Finding the thickness of a film with (0001) faces that gives SiO2 (P3_221) a target band gap

The target here is a band gap of 3.860 eV for SiO2 (P3_221), accepted within 0.010 eV. Runs at different values of the thickness of a film with (0001) faces are calculated with RPBE in VASP until one meets it. The calculations start from structures that were relaxed earlier with PBEsol. Calculations are possible at 5.5, 7.3, 9.1 and 10.9 Å. Settings in between these values are not covered.

Starting at 7.3 Å, the calculation returns 3.755 eV. The value is too low. Since one run alone does not tell which direction raises it, a second run follows at 10.9 Å, giving 3.904 eV. With the target between the values found at 7.3 Å and 10.9 Å, the search continues at 9.1 Å, in between. The result is 3.856 eV. The search is complete after three runs, because this value is within the tolerance.